This record addresses the following question: which of 9 crystals that contain molybdenum has an elastic constant C44 of 11.82 GPa, within 0.30 GPa? The elastic constant C44 is calculated for one candidate at a time with r2SCAN+D3(BJ) in the unnamed plane-wave code.

The formation energy of each candidate is known from earlier calculations and is listed below.

| candidate | structure | formation energy (eV/atom) |
|---|---|---|
| WMoS4 | P-6m2 | −1.033 |
| MoTeSe | P-6m2 | −0.496 |
| MoS2 | P6_3/mmc | −1.067 |
| WMoSe2S2 | P-6m2 | −0.830 |
| HfMoS4 | P-6m2 | −1.272 |
| NbMoS4 | P-6m2 | −1.155 |
| MoSiSn | P3_212 | 0.007 |
| TaMoS4 | P-6m2 | −1.157 |
| WMoTe2Se2 | P-6m2 | −0.388 |

For crystals that contain molybdenum, earlier results indicate that formation energy and elastic constant C44 mostly rise together. Candidates with a higher formation energy are therefore expected to have a higher elastic constant C44.

1. The search starts with MoSiSn, which gives 111.10 GPa.
2. To bring the result down, a crystal with a lower formation energy is chosen, namely TaMoS4 at −1.157 eV/atom, and it yields 11.81 GPa.

This crystal is the one that was sought, and the search ends here.